Which of these 11 crystals of space group I4/mmm that contain arsenic has a density of 6.8 g/cm³, within 0.1 g/cm³? I answered this with SCAN calculations in VASP, one candidate after another. I already have the mean atomic mass for all candidates, as follows.

| candidate | mean atomic mass (u) |
|---|---|
| RbNi2As2 | 70.54 |
| SrFe2As2 | 69.83 |
| CaNi2As2 | 61.46 |
| As2SeO2 | 52.16 |
| CaFe2As2 | 60.32 |
| BaRh2As2 | 98.60 |
| KFe2As2 | 60.13 |
| EuNi2As2 | 83.84 |
| BaNi2As2 | 80.91 |
| SrNi2As2 | 70.97 |
| BaRu2As2 | 97.86 |

For crystals of space group I4/mmm that contain arsenic, earlier results suggest that the density is mostly higher when the mean atomic mass is higher. I pick the next candidate with this in mind.

Starting with CaNi2As2, I obtain a density of 6.3 g/cm³.

That is too low, so I take a crystal with a higher mean atomic mass: SrFe2As2, with 69.83 u. It gives 6.6 g/cm³.

Going by a straight line through the last two results, the target lies near a mean atomic mass of 75.41 u. The closest remaining candidate is SrNi2As2, at 70.97 u, which gives 6.6 g/cm³.

The result is too low. Next is BaNi2As2, whose mean atomic mass is higher at 80.91 u, and it gives 6.8 g/cm³.

That matches the target of 6.8 g/cm³, so the search ends here after four runs.